# Matching a desired elastic constant C33 within a set of crystals of space group R3m

Which of 12 crystals of space group R3m has an elastic constant C33 of 52 GPa, within 6 GPa? To find out, we calculate the elastic constant C33 of one candidate after another with PET-OMat-S in UPET. For each candidate, the mean nearest-neighbour distance is already known from previous calculations. The values are:

\begin{tabular}{lr}
\hline
candidate & mean nearest-neighbour distance (Å) \\
\hline
ScPb3B3 & 2.072 \\
Cd8Te3Se4S & 2.691 \\
Ga7Sb2As2P3 & 2.463 \\
Zn5Te4Se & 2.617 \\
InBPN & 1.820 \\
GdYPt2Pb2 & 2.920 \\
CrCdSe2 & 2.559 \\
MgSnAs2 & 2.616 \\
ZnCdIN & 2.475 \\
Ge2Sn3C9 & 1.822 \\
SiGePbC & 2.129 \\
SnPb4TeSe4 & 3.091 \\
\hline
\end{tabular}

The choice of candidates is guided by earlier results for crystals of space group R3m, in which a larger mean nearest-neighbour distance mostly came with a lower elastic constant C33. A first calculation, for InBPN, yields 296 GPa. That is above the target, so we choose SnPb4TeSe4, whose mean nearest-neighbour distance of 3.091 Å is larger. It gives 51 GPa. This crystal therefore meets the requirement, which completes the search.